Finding the share of S replaced by Te that gives GaCuS2 (I-42d) the lattice parameter c we want

We want the share of S replaced by Te at which the lattice parameter c of GaCuS2 (I-42d) reaches 10.915 Å, within 0.080 Å, and we find it with r2SCAN calculations in the unnamed code. Here the calculations cover 0, 25, 50, 75 and 100 % and no other settings.

We begin with 75 %, which gives 11.618 Å. That is too high, and one run doesn't tell us which way to go, so we try 100 % next, which gives 12.020 Å.

Fitting a straight line to the last two results, we land at roughly 31 %. The closest setting is 25 %, and there we get 10.887 Å. We are within the tolerance now, so we can stop. In total it takes three runs.